Using PBEsol in VASP 6.6.1, we look for the biaxial strain in the (001) plane that brings the mean nearest-neighbour distance of GaInO3 (C2/m) to 1.9035 Å, with a tolerance of 0.0005 Å. The available settings are limited to -0.8, 0, +0.8 and +1.6 %.

At +1.6 %, the first calculation yields 1.9096 Å. Our current value is too high, and stretching a crystal usually moves its atoms apart. The search therefore moves to 0 %, which gives 1.9033 Å. This is close enough to the target, and no further runs are needed. If we interpolate between the runs, the value would be exactly 1.9035 Å at roughly +0.051 %.